The aim is to find the biaxial strain in the (110) plane that brings the density of Au2Pb (cubic Laves) to 15.19 g/cm³ within 0.02 g/cm³. We calculate this with r2SCAN in VASP. We compute this quantity only at 0, +1.2, +2.4 and +3.6 %.

The search begins at 0 %, which yields 15.32 g/cm³. So far the value is too high. The known trend that stretching a crystal usually lowers its density points toward +2.4 %, and the run there produces 15.03 g/cm³.

A linear estimate from the last two runs puts the target near +1.1 %, so we run at +1.2 %, the closest available setting, and obtain 15.18 g/cm³. This result lies within the tolerance, and the search ends.